Memo: longitudinal speed of sound requirement and candidate selection among crystals of three elements

Question: which of 13 crystals of three elements has a longitudinal speed of sound of 2.840 km/s, within 0.090 km/s? The longitudinal speed of sound is calculated for one candidate at a time with PET-OMat-S in UPET. Each candidate's mean atomic mass is available beforehand, as listed here.

| candidate | mean atomic mass (u) |
|---|---|
| Hg6Se5S (P3m1) | 136 |
| HfNiSi2 (P4/mmm) | 73 |
| Fe5Cu4Pt (P4/mmm) | 73 |
| MnNi2Pt (Cmmm) | 92 |
| FeCoNi (Pmc2_1) | 58 |
| In6PN5 (Cm) | 66 |
| HfTiN (Pm) | 80 |
| Al6GaSb7 (I-4m2) | 77 |
| NbSiP (P4/nmm) | 51 |
| Al2B3As5 (R3m) | 46 |
| Zn2TeSe (P4/mmm) | 84 |
| Re3SnC (Pm-3m) | 138 |
| InCo2Ni (I4/mmm) | 73 |

As earlier results for crystals of three elements show, a higher mean atomic mass usually means a lower longitudinal speed of sound. Candidates are chosen with this in mind.

1. First up is Zn2TeSe, at 4.045 km/s.
2. That is too high, so a crystal with a higher mean atomic mass is next: Hg6Se5S, with a mean atomic mass of 136 u. It gives 2.864 km/s.

This is the crystal the search was looking for, so it ends here.